Looking among crystals that contain sodium for one with a given elastic constant C33

Here the task is to pick, out of 15 crystals that contain sodium, one whose elastic constant C33 is 178.8 GPa, within 9.0 GPa. Each candidate is run separately with MACE-MPA-0 in MACE 0.3.16.

Here is the formation energy for each candidate, taken from earlier calculations:

```
candidate       structure  formation energy (eV/atom)
BaNa2SnO4           P-6m2                      -1.779
Na2Mn2BiAs           P4mm                      -0.152
NaLiNbSbS6             R3                      -0.708
NaLi7O4              R-3m                      -1.534
Na5AuSb2             R-3m                      -0.449
NaHf2BiO6              R3                      -2.849
NaTaO2           P6_3/mmc                      -2.241
Na2NbBiO6             R-3                      -1.896
Na2Li2Ta3NbO12         R3                      -2.770
K2Na2Br2O          I4/mmm                      -1.500
NaTa2AgO6              R3                      -2.487
Cs2K3NaTeO2         P-4m2                      -1.062
NaLiTa2O6             R32                      -2.819
NaAgS              I4/mmm                      -0.629
KNaTaNbO6              R3                      -2.685
```

Earlier results for crystals that contain sodium show that those with a higher formation energy mostly have a lower elastic constant C33, which helps guide the choice. Starting with NaLiNbSbS6, the result is 31.1 GPa. Too low. Moving to a lower formation energy, the next candidate is NaTaO2 at -2.241 eV/atom, giving 288.1 GPa. A straight line through the last two results puts the target at a formation energy of about -1.589 eV/atom. Of those left, NaLi7O4 comes nearest (-1.534 eV/atom), and it gives 84.7 GPa. The last two results, joined by a straight line, reach the target at a formation energy of about -1.861 eV/atom. So next is Na2NbBiO6, with -1.896 eV/atom, giving 173.4 GPa. It falls within the tolerance, so the crystal has been found.